**Finding the share of Ga replaced by In that gives AlGa3O6 (R3) a chosen density**

This search asks which share of Ga replaced by In gives AlGa3O6 (R3) a density of 5.9 g/cm³, with a tolerance of 0.1 g/cm³. The answer comes from a series of calculations with PBEsol in the unnamed plane-wave code. Only 0, 33.3, 66.7 and 100 % are available as settings for the runs, and any answer must be chosen from among them.

We begin with a first run at 100 %, which gives 6.7 g/cm³. Since the first run sat at the edge of the available settings and its value was too high, all remaining candidates lie on one side. Of these, 66.7 % comes next, and it gives 6.6 g/cm³.

That step helped, though not enough. Going further, to 0 %, we get 5.9 g/cm³. That result is close enough to the target, 5.9 g/cm³, and the search ends after three runs.